Among 13 films with (10-10) faces that contain germanium, which one reaches a work function of 5.149 eV, within 0.040 eV? Calculations with PBEsol in VASP go through them one at a time. Earlier calculations already give the mean nearest-neighbour distance of each candidate:

| candidate | crystal structure | film | mean nearest-neighbour distance (Å) |
|---|---|---|---|
| ZnNiGeSn(10-10) | – | 7 Å, Ge at the surface | 2.45 |
| Rh7Ge2Pb5(10-10) | – | 11 Å, Ge at the surface | 2.59 |
| MnPdGe(10-10) | P-62m | 4.1 Å | 2.55 |
| ScAgGe(10-10) | P-62m | 15.7 Å | 2.67 |
| Sc2CdAgGe2(10-10) | – | 8 Å, Cd at the surface | 2.69 |
| Pd2Ge(10-10) | P-62m | 17.3 Å | 2.50 |
| Cd3Au3Ge2Sn4(10-10) | – | 12 Å, Ge at the surface | 2.74 |
| Fe5Si2Ge3(10-10) | – | 7 Å, Si at the surface | 2.36 |
| Fe5Ge3Pb2(10-10) | – | 7 Å, Pb at the surface | 2.45 |
| Sc2AgAuGe2(10-10) | – | 8 Å, Au at the surface | 2.65 |
| ZnGeN2(10-10) | R-3m | 5.1 Å | 1.92 |
| Fe5Ge3Sn2(10-10) | – | 7 Å, Sn at the surface | 2.43 |
| In3Ni5Ge2(10-10) | – | 8 Å, Ge at the surface | 2.52 |

Among films with (10-10) faces that contain germanium, a larger mean nearest-neighbour distance has mostly gone with a smaller work function in earlier results. That is used here to pick candidates. Candidate one is MnPdGe(10-10), and it gives 4.470 eV. That is too low, so a crystal with a smaller mean nearest-neighbour distance is next: Fe5Si2Ge3(10-10), whose mean nearest-neighbour distance is 2.36 Å. It gives 4.731 eV. Below target. Next is ZnGeN2(10-10), chosen for its smaller mean nearest-neighbour distance (1.92 Å), and it gives 5.356 eV. The results so far, together with the search rule, narrow the wanted mean nearest-neighbour distance to between 1.92 Å and 2.36 Å. Unfortunately, no candidate left to try falls there, so the search ends here. The closest value we saw was 5.356 eV, for ZnGeN2(10-10).